### RuPbO3 (cubic perovskite) with the pressure varied to match a required lattice parameter a

Task: find the pressure that gave RuPbO3 (cubic perovskite) a lattice parameter a of 3.9295 Å, to within 0.0030 Å. The calculations were done with PBEsol in the unnamed code. The available settings were 0, 2.5, 5, 7.5 and 10 GPa, and no calculations were made between or beyond them.

Starting at 7.5 GPa, we found 3.8816 Å.

The result so far was too low. Since pressure usually shortens the lattice parameters, the next run used 5 GPa, which gave 3.8962 Å.

From the last two runs, a linear estimate put the target at about -0.7 GPa. The nearest setting we could use was 0 GPa. It gave 3.9285 Å.

The result was close enough to 3.9295 Å, within the tolerance, and the search stopped here.